## Finding the pressure that gives TaMoP2Cl2 (P-6m2) a wanted lattice parameter a

The question is which pressure gives TaMoP2Cl2 (P-6m2) a lattice parameter a of 3.077 Å, to within 0.002 Å, and it is answered by PBE+D3(BJ) calculations in GPAW 26.7.0. Here the available settings are 0, 1, 2 and 4 GPa, and results exist for no others.

A first calculation at 0 GPa yields 3.085 Å. As the value we have is too high, we use the fact that pressure usually shortens the lattice parameters to decide where to go next. This points to 2 GPa, for which the calculation gives 3.068 Å.

A linear estimate based on the last two runs gives about 0.9 GPa. The nearest possible setting, 1 GPa, yields 3.077 Å. This meets the target of 3.077 Å within the tolerance, which ends the search.